**Protocol: finding a chosen formation energy within a set of crystals of space group Fm-3m that contain fluorine**

Out of 9 crystals of space group Fm-3m that contain fluorine we seek one whose formation energy is −2.91 eV/atom to within 0.03 eV/atom, computing the formation energy for one candidate at a time with PET-MAD-S 1.6 in UPET.

The following values of mean nearest-neighbour distance come from earlier calculations on the candidates.

| candidate | mean nearest-neighbour distance (Å) |
|---|---|
| Rb2PbClF6 | 2.40 |
| SrGeF6 | 1.88 |
| Cs2PbClF6 | 2.41 |
| CaPbF6 | 2.09 |
| Cs2SnF6 | 2.26 |
| ScInAu2F6 | 2.26 |
| Cs2NaAgF6 | 2.34 |
| Cs2KAgF6 | 2.38 |
| Cs2RbAgF6 | 2.39 |

Among crystals of space group Fm-3m that contain fluorine, a larger mean nearest-neighbour distance has mostly gone together with a higher formation energy in earlier results. The search uses this as a guide. The first run is for Cs2KAgF6 and gives −2.33 eV/atom. The result lies above the target, which points to a smaller mean nearest-neighbour distance. The next candidate is CaPbF6, with 2.09 Å, and it gives −2.92 eV/atom. This crystal is the one that was looked for, so the search ends here.